Search among crystals that contain aluminium for a crystal with the wanted band gap

Runs with HSE06 in the unnamed plane-wave code are made on 11 crystals that contain aluminium, one candidate at a time, to find one with a band gap of 1.04 eV to within 0.20 eV. From earlier work, the mean nearest-neighbour distance of each candidate is as follows.

| candidate | structure | mean nearest-neighbour distance (Å) |
|---|---|---|
| AlNiCu | Imma | 2.464 |
| GaAlSb2 | P3m1 | 2.662 |
| AlInAsP | P3m1 | 2.479 |
| GaAlAs2 | P3m1 | 2.458 |
| AlP | NiAs type | 2.515 |
| AlInAs2 | P3m1 | 2.525 |
| GaAlP2 | P3m1 | 2.366 |
| Y2ScAlO6 | C2/m | 1.983 |
| ScAlIn2O6 | C2/m | 1.958 |
| AlCuPd2 | I4/mmm | 2.624 |
| CaZrAl2O6 | R32 | 1.930 |

Previous results suggest that, for crystals that contain aluminium, the band gap is mostly smaller where the mean nearest-neighbour distance is larger. Candidates are picked with this in mind. A first run on ScAlIn2O6 returns a band gap of 3.24 eV. Since that is too high, GaAlP2 is run next for its larger mean nearest-neighbour distance (2.366 Å). It gives 2.30 eV. Above target, hence a candidate with a larger mean nearest-neighbour distance: AlInAs2, with 2.525 Å, giving 1.14 eV. This crystal meets the target of 1.04 eV, so no further candidates need checking.